Choosing the biaxial strain in the (001) plane that gives Al2SbAs (P-4m2) its target in-plane stress

We seek the biaxial strain in the (001) plane at which Al2SbAs (P-4m2) has an in-plane stress of -1.021 GPa (tolerance 0.200 GPa). The in-plane stress is calculated with PBE, using GPAW 26.7.0. The runs are restricted to -2, -1, +1 and +2 %, and no other settings are available.

Run 1 at +2 %: 1.710 GPa. At present the value is too high. It is known that more stretching needs more tensile stress, so the search moves to -1 %. This gives -0.942 GPa. The result agrees with the target of -1.021 GPa within the tolerance, so no further runs are needed.